At what biaxial strain in the (001) plane does the strain normal to the plane of CuRh2Se4 (spinel) reach -0.79 %, to within 0.20 %? We answer this with r2SCAN calculations in VASP 6.6.1. Since calculations could be done at -1.6, -0.8, +0.8 and +1.6 % only, the question must be answered among these values.

A first calculation at +1.6 % yields -1.68 %. Because a crystal that is stretched in a plane usually gets thinner across it and the current value is too low, the search moves to +0.8 %. The result there is -0.84 %. This is within the tolerance, so the search ends here.